Using MACE with MACE-MPA-0, we search for the share of Zn replaced by Mg at which the mean nearest-neighbour distance of Zn2SnO4 (spinel) comes to 2.0241 Å within 0.0006 Å. We can run calculations at 0, 25, 50, 75 and 100 %, and at no other settings.

The search begins at 50 %, with a result of 2.0288 Å. The result lies above the target. To learn which way to go, we add a run at 100 %, which gives 2.0239 Å. The result falls within the tolerance, which completes the search in two runs.